I search for the biaxial strain in the (001) plane that gives Si2GeSnO8 (P1) an in-plane stress of −0.914 GPa (tolerance 0.200 GPa), calculating with r2SCAN in VASP. My calculations are restricted to -3, -1.5, +1.5 and +3 %, so the answer has to come from those runs.

I start at +1.5 %, which gives 1.347 GPa. The value so far is too high. Since more stretching needs more tensile stress, I moved to −1.5 %, which gives −0.816 GPa. That is within the tolerance, so I stop here after two runs.